## Search among crystals that contain arsenic for a wanted bulk modulus

We searched 14 crystals that contain arsenic for one with a bulk modulus of 147.97 GPa, within 4.00 GPa, calculating the bulk modulus of each candidate in turn with PBEsol in the unnamed code. Earlier calculations had given the volume per atom for every candidate. The values were as follows.

```
candidate      structure  volume per atom (Å³)
Th2AsP            P4/mmm                22.497
Th3ScAs4           Pm-3m                25.259
AlGa2In3As2P4         Cm                23.506
SrTiNiAs2          I-4m2                19.540
AgAsN2             I-42d                12.650
AlGa3InAs5           R3m                23.776
Al3SbAsP            P3m1                23.972
Ni3PtAs8             R-3                16.103
GaIn2As2N          I-4m2                21.584
Be2GeSnAs4           I-4                20.734
ScGaAs2O8            P-4                18.507
MgSnAsP              R3m                26.222
In3Sb2As            P3m1                32.462
InBAsP              Pmm2                18.699
```

We used a trend seen in earlier results for crystals that contain arsenic: a larger volume per atom mostly went with a lower bulk modulus.

1. We started with GaIn2As2N, which gave 78.13 GPa.
2. That was too low, so a crystal with a smaller volume per atom came next: AgAsN2, whose volume per atom was 12.650 Å³. It gave 146.88 GPa.

This crystal met the requirement, and no further candidates were checked.